From 10 films that contain tellurium, a crystal with an electron affinity of 4.31 eV, within 0.03 eV, is to be found. Candidates are calculated singly with PBE in SIESTA. From previous calculations, the band gap is available for each candidate. These values are given below.

```
candidate          crystal structure    film  band gap (eV)
KScTeS(11-20)                    R3m   6.1 Å           1.07
NaBiTe2(11-20)                  R-3m   9.0 Å           1.13
MgSnTeC(11-20)                   R3m   5.8 Å           0.34
ScCuTe2(11-20)                  P3m1   6.3 Å           0.47
PbTe(110)                  rock salt  13.9 Å           0.91
MgZn3Te2S2(11-20)               P3m1  10.4 Å           1.93
Ge2BiSbTe5(010)                   Cm   6.2 Å           0.84
HgTe(10-10)                   P3_121  14.9 Å           1.03
Sc2GeTe4(100)                  I-4m2   5.9 Å           0.78
ZnTe(110)                zinc blende  10.9 Å           1.70
```

For films that contain tellurium, earlier calculations indicate that the electron affinity is mostly smaller where the band gap is larger. Candidates are selected with this in mind. For Sc2GeTe4(100), the first candidate, the electron affinity comes out as 4.14 eV. Too low. A smaller band gap is chosen next, that of ScCuTe2(11-20) (0.47 eV), which yields 4.31 eV. This crystal is therefore the one that was sought, and the search ends.